At which biaxial strain in the (001) plane does the band gap of SiGe2SnO8 (C2/m) come to 2.28 eV, within 0.02 eV? We answered this with MS2 calculations in VASP. Only -1, -0.5, 0, +0.5 and +1 % are available as settings for the runs.

The first run, at 0 %, gives 2.19 eV. The value falls short of the target. A second run at +0.5 % gives 2.10 eV. A straight line through the last two runs points to about -0.50 %. The run at -0.5 %, the nearest setting, gives 2.27 eV. The result is close enough to 2.28 eV, so no further runs were needed.

The table below lists all runs in the order in which they were made.

<table>
<tr><th>strain (%)</th><th>band gap (eV)</th></tr>
<tr><td>0</td><td>2.19</td></tr>
<tr><td>0.5</td><td>2.10</td></tr>
<tr><td>-0.5</td><td>2.27</td></tr>
</table>